Finding the pressure that gives CuBiH4 (Cmmm) the wanted mean nearest-neighbour distance

The question was which pressure brings the mean nearest-neighbour distance of CuBiH4 (Cmmm) to 1.7582 Å, give or take 0.0020 Å. I answered it with rev-vdW-DF2 runs in Quantum ESPRESSO 7.5. The calculations can only be done at 0, 2, 4 and 8 GPa, so those are the values to pick from.

The first run, at 0 GPa, gave 1.7695 Å. We are too high at this point. It is known that pressure usually brings the atoms closer together. That points to 4 GPa, which gives 1.7478 Å. Drawing a straight line through the last two points gives about 2.1 GPa. The closest I could run was 2 GPa, which gave 1.7575 Å. This lies within the tolerance of the target. The search took three runs.